Finding the share of O replaced by N that gives Ti2O (CdI2 type) a chosen lattice parameter a

The goal is the share of O replaced by N at which Ti2O (CdI2 type) has a lattice parameter a of 2.9581 Å, to within 0.0005 Å. Each run uses SOGGA in VASP. Calculations can be done for 0, 5.56, 11.11 and 25 % and for no other setting.

The first setting tried is 5.56 %. It yields 2.9539 Å. The result lies below the target. Which way to move is not yet clear, so a second run follows at 0 %. It gives 2.9503 Å. A straight line through the last two results points to 12.0 %. The nearest setting we can use is 11.11 %. It gives 2.9581 Å. This is within the tolerance. The search ends.